At which biaxial strain in the (100) plane does the mean nearest-neighbour distance of Si2GeO6 (C222) reach 1.6386 Å, within 0.0008 Å? I ran CHGNet 0.3.0 calculations in the chgnet package to find out. The runs are limited to the following settings: -3, -1.5, 0, +1.5 and +3 %.

Starting at -1.5 % gives 1.6341 Å. Stretching a crystal usually moves its atoms apart. Given that the value is too low, 0 % is the sensible next setting, and it gives 1.6380 Å. Close enough to the target of 1.6386 Å. Done after two runs.